This search asks which of 11 crystals of space group I-42d reaches a band gap of 1.743 eV, with a tolerance of 0.100 eV. The calculations use rSCAN in GPAW 26.7.0 and treat the candidates one by one.

To guide the search, we use the mean atomic mass, which is already known for every candidate and is listed in the following table.

```
candidate,mean atomic mass (u)
SiS2,30.7
AgGaS2,60.4
GaCuSe2,72.8
CuBSe2,58.1
GeS2,45.6
CuBS2,34.6
LiGaS2,35.2
GeSe2,76.9
GaCuS2,49.3
GaCuTe2,97.1
GaAuS2,82.7
```

We can let earlier results guide the search. Among crystals of space group I-42d, those with a higher mean atomic mass have mostly shown a smaller band gap.

The first candidate is CuBS2, and the calculation gives a band gap of 1.959 eV. This is too high, so we next try a crystal with a higher mean atomic mass: LiGaS2, whose mean atomic mass is 35.2 u. It gives 3.541 eV. The result for LiGaS2 has moved away from the target, against our rule of thumb, which shows that the mean atomic mass is not all that matters. We continue the search from here. Since the result is too high, the next candidate should have a higher mean atomic mass. GaCuSe2, at 72.8 u, gives 0.539 eV. A linear estimate from the last two results gives a mean atomic mass of about 57.7 u. The closest remaining candidate is CuBSe2, at 58.1 u. The result is 1.721 eV. So this is the crystal we were looking for, with a result close enough to 1.743 eV. The search took four runs.